# Screening crystals that contain thallium for a target transverse speed of sound

We search 10 crystals that contain thallium for one with a transverse speed of sound of 1.55 km/s to within 0.03 km/s, computing each candidate in turn with r2SCAN in GPAW.

The table lists each candidate with its known mean atomic mass.

```
candidate,structure,mean atomic mass (u)
TlSe,I4/mcm,141.68
Ca2LiTl,Heusler,72.87
LaTlSe2,R-3m,125.31
LaTlS2,R-3m,101.85
InTlTe2,I4/mcm,143.60
InTlAg2S4,I-4,82.90
ScTlSe2,R-3m,101.82
NaGa2TlTe4,I422,109.65
YTl3,Cu3Au type,175.51
TlAgS2,I-42d,94.09
```

Guided by earlier results for crystals that contain thallium, in which the transverse speed of sound is mostly lower where the mean atomic mass is higher, the search proceeds accordingly. The first candidate is TlAgS2, with a transverse speed of sound of 1.44 km/s. This is too low, so a crystal with a lower mean atomic mass follows: InTlAg2S4, with 82.90 u. It gives 1.55 km/s. This is the crystal sought, and the search ends after two runs.